I wanted to find the biaxial strain in the (010) plane at which Si3Ge3SnC (Cm) has a volume per atom of 19.151 Å³ (tolerance 0.030 Å³), so I ran UPET 0.3.1 with PET-OMAD-S at several settings. Any run I do has to be at one of -1.5, -0.75, 0, +0.75 and +1.5 %, as no other settings are possible.

My first run, at 0 %, gave 19.308 Å³. The value so far was too high. Since stretching a crystal usually gives it more volume, I knew which side to go to, and the next run at −0.75 % gave 19.157 Å³. Close enough to the target, so I stopped here.